Selection of a crystal from crystals that contain silicon by its density

A crystal with a density of 5.93 g/cm³, to within 0.30 g/cm³, is to be found among 12 crystals that contain silicon. Each candidate is calculated in turn with PBE in the unnamed code. The following table gives the known mean atomic mass of each candidate.

| candidate | structure | mean atomic mass (u) |
|---|---|---|
| NiPtSi2 | Pmn2_1 | 77.49 |
| CrCoSi2 | P2_1 | 41.77 |
| ZrCuSi2 | P4/nmm | 52.73 |
| NiIrSiGe | Pmm2 | 87.91 |
| Zr2HfTiSi3Ge | Pm | 70.71 |
| SiO2 | P3_121 | 20.03 |
| Ni3Pd2Pt3Si4 | Pm | 90.54 |
| Si2Pb | P3m1 | 87.79 |
| TiCo6Si3Ge3 | P3m1 | 54.12 |
| Si4GeSn | P3m1 | 50.61 |
| NiPdPt2Si4 | Pm | 83.45 |
| HfSiO4 | Cmmm | 45.10 |

The choice was guided by earlier results for crystals that contain silicon, in which the density is mostly higher where the mean atomic mass is higher.

1. The calculation for the first candidate, HfSiO4, yields 7.19 g/cm³.
2. Since the value is too high, a candidate with a lower mean atomic mass is chosen. CrCoSi2 (41.77 u) gives 5.99 g/cm³.

The target of 5.93 g/cm³ is matched within the tolerance by this crystal, and the search was closed after two runs.